The goal is a band gap of 1.745 eV for ZnCr2S4 (spinel), within 0.100 eV. We vary the share of Cr replaced by Al and calculate with r2SCAN+rVV10 in the unnamed code. Structural relaxation was done separately, with PBE. Calculations are available only at 0, 25, 50, 75 and 100 %.

Run one uses 100 % and gives 2.878 eV. The search began at an end of the available settings. That result exceeds the target. The next candidate is 50 %, on the only side left. It yields 1.525 eV. Runs at 50 % and 100 % bracket the target. We try 75 %, between them, and obtain 1.797 eV. This value is close enough to 1.745 eV. The search is complete after three runs.